At which strain along [001] under uniaxial stress does FeCo (Cmmm) reach a volume per atom of 11.44 Å³, within 0.01 Å³? This is determined by calculations with PET-OMat-S in UPET. Runs exist for -1, -0.5, 0, +0.5 and +1 % only. Other settings are not covered.

The first run, at 0 %, gives 11.39 Å³. The current value is too low. Since stretching a crystal usually gives it more volume, the next setting is +1 %, which gives 11.44 Å³. This is within the tolerance, and the search ends.